**Dependence of the lattice parameter a of CaSn3Se4 (Pm-3m) on share of Se replaced by S**

For CaSn3Se4 (Pm-3m), the share of Se replaced by S is sought that gives a lattice parameter a of 5.8209 Å to within 0.0100 Å. Each setting is evaluated with MACE-MPA-0+D3(BJ) in MACE 0.3.16. Runs can be carried out at 0, 25, 50, 75 and 100 %, and at no other settings.

The search begins at 50 %, where the result is 5.8708 Å. The value is too high. Since one run alone does not indicate the direction, a second calculation follows at 75 %, yielding 5.8201 Å.

The result is close enough to the target value of 5.8209 Å, so the search ends after two runs. From interpolation between the runs, a value of exactly 5.8209 Å is expected at about 74.6 %.